The question here is what pressure brings the lattice parameter c of B4AsP2N (Amm2) to 8.7756 Å, to within 0.0080 Å. Calculations with GFN1-xTB in tblite answer it. Calculations were possible at 0, 4, 8 and 12 GPa, and at no other settings.

Run 1 at 12 GPa comes out at 8.6676 Å. The value so far is too low. Since pressure usually shortens the lattice parameters, the next run goes to 8 GPa, which gives 8.7176 Å. A straight line through the last two runs reaches the target at about 3.4 GPa. The nearest available setting is 4 GPa, which gives 8.7703 Å. Good enough. The search ends here, after three runs in total.

For reference, these are all the runs from this search, in the order they were carried out.

```
pressure (GPa),c (Å)
12,8.6676
8,8.7176
4,8.7703
```